Dependence of the electron affinity of Sb2Te2Se (single layer) on strain along a shortest lattice vector under uniaxial stress

For Sb2Te2Se (single layer), the strain along a shortest lattice vector under uniaxial stress was sought at which the electron affinity equals 4.61 eV to within 0.01 eV, using VASP with PBE. No settings other than 0, +1, +2 and +3 % are accessible in the calculations.

The search was started at 0 %, where a value of 4.40 eV was obtained. The first run was made at the extreme end of the available settings, and its result was too low. Only settings on one side therefore remain, and +1 % was taken next. It gave 4.47 eV.

A linear estimate from the last two results places the target near +3.0 %. The closest available setting is +3 %, which gave 4.61 eV. This lies within the tolerance, and the search was completed.